We look for the pressure that gives Ba2CuI2Cl4 (I4/mmm) a volume per atom of 31.10 Å³, to within 0.20 Å³, using PET-OMat-S in UPET. The setup allows runs at 0, 1, 2, 3 and 4 GPa and at no other settings.

The run at 0 GPa gives 35.14 Å³. So far the value is too high, and pressure lowers the volume per atom. This points to 1 GPa as the next setting. It gives 33.82 Å³. A straight line through the last two runs reaches the target at about 3.1 GPa. The nearest available setting is 3 GPa, and it gives 31.85 Å³. The linear estimate from the last two runs points to 3.8 GPa. We run at 4 GPa, the closest setting we have, and get 31.07 Å³. This is within the tolerance, so the search stops here.